The aim is to find, among 11 crystals of three elements, a crystal with a band gap of 0.5 eV, to within 0.1 eV. Each candidate is calculated in turn with r2SCAN+D3(BJ) in VASP 6.6.1. The crystal structures were relaxed beforehand with PBEsol.

Known values of the mean atomic mass for the candidates:

| candidate | structure | mean atomic mass (u) |
|---|---|---|
| Zn2TeS | P3m1 | 73 |
| Ga3SbAs2 | I-4m2 | 80 |
| Rb3KBi8 | P-4m2 | 164 |
| KLaF4 | P-6m2 | 42 |
| Al5Sb4As | R3m | 70 |
| InAlN2 | P4/mmm | 42 |
| Hg2TeS | P3m1 | 140 |
| GaInAs2 | P-4m2 | 84 |
| InAlSb2 | F-43m | 96 |
| EuZnSn | Immm | 112 |
| HgCdTe2 | P-4m2 | 142 |

Guide for the choice: in earlier results for crystals of three elements, crystals with a higher mean atomic mass have mostly had a smaller band gap.

My first run is for InAlN2. The band gap is 1.9 eV.

That is too high, so I turn to a crystal with a higher mean atomic mass: Ga3SbAs2, at 80 u. It gives 0.5 eV.

This crystal meets the target, which ends the search after two runs.